For RuSe4 (C2/m), the biaxial strain in the (001) plane giving a mean nearest-neighbour distance of 2.435 Å within 0.001 Å is sought by calculation (r2SCAN+rVV10, VASP 6.6.1). The calculations can be done at -1.5, 0, +1.5 and +3 % and at no other settings.

Run 1, at 0 %, gives 2.427 Å. So far the value is too low. The next run uses +3 %, chosen because stretching a crystal usually moves its atoms apart. It gives 2.444 Å. The last two runs, joined by a straight line, put the target near +1.4 %. At +1.5 %, the nearest setting, the result is 2.435 Å. That meets the target 2.435 Å within tolerance. Search stopped after three runs.